We determine, with MACE-MPA-0 calculations in MACE, the pressure that brings the density of TaAgRu2 (Heusler) to 13.76 g/cm³ within 0.05 g/cm³. The available settings are limited to 0, 5, 10, 15 and 20 GPa.

We start at 20 GPa, which gives 13.97 g/cm³.

It is known that pressure raises the density. With the value so far too high, the search moves to 15 GPa, which yields 13.75 g/cm³.

With this result inside the tolerance, the search is complete after two runs.